**Crystals that contain zinc screened by band gap**

Goal: a band gap of 3.48 eV, with a tolerance of 0.10 eV. Candidates: 9 crystals that contain zinc. Method: PW91 in SIESTA 5.4.2, one crystal per run. Geometries were taken from PBE relaxations done before these calculations. For all candidates, the mean atomic mass is available beforehand:

<table>
<tr><th>candidate</th><th>structure</th><th>mean atomic mass (u)</th></tr>
<tr><td>ZnSiN2</td><td>R3m</td><td>30</td></tr>
<tr><td>Mn4ZnCdS8</td><td>F-43m</td><td>47</td></tr>
<tr><td>CaZn2As2</td><td>P-3m1</td><td>64</td></tr>
<tr><td>ZnFeNiAu</td><td>Pmm2</td><td>94</td></tr>
<tr><td>ZnP2O6</td><td>C2/c</td><td>25</td></tr>
<tr><td>Mg5ZnO6</td><td>C2/m</td><td>24</td></tr>
<tr><td>MgZnSn2O6</td><td>Cm</td><td>42</td></tr>
<tr><td>Mn2ZnCdTe4</td><td>R3m</td><td>100</td></tr>
<tr><td>Zn3AlPt3Si</td><td>Amm2</td><td>105</td></tr>
</table>

Earlier results for crystals that contain zinc show that a higher mean atomic mass mostly goes with a smaller band gap. This guides the choice.

1. To begin, Mn2ZnCdTe4 was calculated. It gives 0.48 eV.
2. To bring the value up, the next candidate has a lower mean atomic mass: MgZnSn2O6 (42 u). It returns 1.62 eV.
3. Too low. A crystal with a lower mean atomic mass comes next: Mg5ZnO6, at 24 u. It gives 3.48 eV.

With this result, the crystal sought is identified.